Using VASP with PBEsol, the mean nearest-neighbour distance was computed candidate by candidate to find which of 11 crystals that contain tin comes to 2.0888 Å within 0.0300 Å.

The mean atomic mass is already known for every candidate and is listed below.

| candidate | structure | mean atomic mass (u) |
|---|---|---|
| SnSiO4 | P-4m2 | 35 |
| Ti3Fe3Sn2 | P-6m2 | 69 |
| Co3Sn2TeSe | R3m | 89 |
| Si7GeSn2C2 | Cm | 44 |
| ScSn2 | cubic Laves | 94 |
| ZrHfSnS6 | P3m1 | 65 |
| Ge5Sn3 | P-43m | 90 |
| Sn4S7O | R3m | 60 |
| NaSnO3 | P4mm | 38 |
| PtSn3Se2S6 | C2 | 75 |
| CdSn2Pb3Se6 | Cmmm | 120 |

In earlier results for crystals that contain tin, a higher mean atomic mass usually came with a larger mean nearest-neighbour distance. Candidates were selected with this in mind.

1. The first candidate is ScSn2, with a calculated mean nearest-neighbour distance of 3.1617 Å.
2. Too high. A crystal with a lower mean atomic mass is chosen, NaSnO3 (38 u), and gives 2.0851 Å.

This matches 2.0888 Å within the tolerance, and the search ends with this crystal.